Worked example: which strain along [010] under uniaxial stress yields the wanted density for Si3GeO8 (C2)

The density of Si3GeO8 (C2) depends on the strain along [010] under uniaxial stress. We look for the strain along [010] under uniaxial stress at which it equals 2.774 g/cm³, within 0.005 g/cm³. All runs use SevenNet-l3i5+D3(BJ) in SevenNet. Only the settings -2.4, -1.2, 0, +1.2 and +2.4 % are available for the calculations.

The first run is at 0 %. It gives 2.805 g/cm³. We have a value that is too high. It is known that stretching a crystal usually lowers its density. That points the search toward +1.2 %. With +1.2 % we obtain 2.777 g/cm³. This is within the tolerance. The search ends here.